Goal of this workflow: among 10 crystals of space group I4mm, find one whose minimum direct gap is within 0.100 eV of 0.564 eV. The candidates are calculated one at a time in VASP at the r2SCAN+rVV10 level. Here is the formation energy for each candidate, as found in earlier calculations.

```
candidate  formation energy (eV/atom)
ZnCdPb2O4                     −1.1316
MgCdPb2O4                     −1.4468
TiWO5                         −2.5691
BaLaAlO4                      −3.4698
SnPb3O4                       −1.4132
HfWO5                         −2.7789
SrLaAlO4                      −3.5712
CdGePb2O4                     −1.1057
WSnO5                         −1.8619
LaAlPbO4                      −2.9565
```

The search draws on a trend seen in earlier results for crystals of space group I4mm: a higher formation energy mostly comes with a smaller minimum direct gap.

1. To begin, we calculate LaAlPbO4 and obtain 2.768 eV.
2. We need to come down, so we try ZnCdPb2O4, whose formation energy of −1.1316 eV/atom is higher. The calculation gives 0.472 eV.

That matches 0.564 eV within the tolerance, so this crystal is the one, found after two runs.